How the strain normal to the plane of GeBi2Te4 (R3m) depends on biaxial strain in the (0001) plane: status of the search

I am looking for the biaxial strain in the (0001) plane at which the strain normal to the plane of GeBi2Te4 (R3m) comes to −1.765 % (within 0.300 %), using optB88-vdW in CP2K 2026.2. I can only run calculations at the following settings: -3, -1.5, +1.5 and +3 %.

At −1.5 % I get 1.785 %.

The value so far was too high. Since a crystal that is stretched in a plane usually gets thinner across it, I moved to +1.5 %, on the side this points to, and obtained −1.689 %.

This meets the target within the tolerance, so I concluded the search after two runs.